Which biaxial strain in the (111) plane gives GaP (zinc blende) a minimum direct gap of 2.53 eV, within 0.07 eV? We answer this with G0W0@PBEsol calculations in VASP. All structures here are relaxed beforehand with PBEsol. Here the calculation accepts only a few settings, namely -1.5, 0, +1.5 and +3 %.

A first calculation at 0 % gives 2.74 eV. Too high. With only one run we lack a direction, so we calculate at -1.5 % and find 2.85 eV. We fit a straight line to the last two runs and read off about +2.9 %. The run at +3 %, nearest to that, gives 2.05 eV. Between 0 % and +3 % the value crosses the target, so +1.5 % comes next. It yields 2.40 eV. We find no setting within the tolerance. The results for 0 % and +1.5 % enclose the target, 2.53 eV, and +1.5 % lies closest at 2.40 eV. Drawing a straight line between the two, we estimate the target at about +0.9 %.